Among 12 crystals that contain titanium, one with a density of states near the Fermi level of 0.24 states/eV per atom, within 0.03 states/eV per atom, is to be found. Candidates are calculated one at a time with PBE in VASP 6.6.1.

Earlier calculations give the following values of mean nearest-neighbour distance for the candidates.

| candidate | structure | mean nearest-neighbour distance (Å) |
|---|---|---|
| TiPdRu2Si2 | P-6m2 | 2.5182 |
| TiAs | P6_3/mmc | 2.5680 |
| Ti2CrNiO6 | R3 | 1.9370 |
| TiNi2WSi4 | P2/m | 2.4146 |
| ZrTi2WSi4 | Pm | 2.5058 |
| YbLaTi2O6 | P4/mmm | 2.1046 |
| TiIn | P4/mmm | 3.0032 |
| TiCuGe | Cmcm | 2.5198 |
| LaLuTi2O6 | P4/mmm | 2.0990 |
| TiIn | R-3m | 3.0092 |
| TiV | WC type | 2.7847 |
| MgTi2O4 | I4/mmm | 1.8292 |

Among crystals that contain titanium, a larger mean nearest-neighbour distance has mostly gone with a higher density of states near the Fermi level in earlier results. The choice is guided by this.

The first candidate is TiCuGe, with a density of states near the Fermi level of 0.69 states/eV per atom. To bring the result down, YbLaTi2O6 is calculated next, with a smaller mean nearest-neighbour distance of 2.1046 Å. It gives 0.26 states/eV per atom. This crystal matches the target, so the search is stopped. Total: two runs.